**Choosing the biaxial strain in the (110) plane that gives CdO (zinc blende) a wanted mean nearest-neighbour distance**

The task is to find the biaxial strain in the (110) plane that gives CdO (zinc blende) a mean nearest-neighbour distance of 2.1951 Å. The result may differ from the target by 0.0010 Å. Each run uses PBEsol in GPAW. Runs can be carried out at -2, -1, 0, +1 and +2 % and at no other settings.

The first run is at 0 %. It gives 2.1858 Å. The current value is too low. From physics, stretching a crystal usually moves its atoms apart. The search therefore moves to +1 %. This run gives 2.1899 Å. By a linear estimate, the target lies at about +2.3 %. We take the nearest available setting, +2 %. The result is 2.1955 Å. This value is close enough to 2.1951 Å. The search ends after three runs.